Runs with r2SCAN in VASP 6.6.1 were made to find the share of Cd replaced by Hg at which ZnCd3Se2S2 (Pmm2) had a lattice parameter b of 8.4120 Å, within 0.0010 Å. Runs were possible only at the following settings: 0, 33.3, 66.7, 83.3 and 100 %.

The search began at 83.3 %, which gave 8.4091 Å. The value was below the target. Since one run gave no direction, a second run followed at 66.7 %, giving 8.4075 Å. As the result had moved away from the target, the direction was reversed and 100 % was tried. It gave 8.4116 Å. With the result within the tolerance around the target of 8.4120 Å, the search was complete after three runs.

The table below lists every run described above, in the order in which it was carried out.

| share replaced (%) | b (Å) |
|---|---|
| 83.3 | 8.4091 |
| 66.7 | 8.4075 |
| 100 | 8.4116 |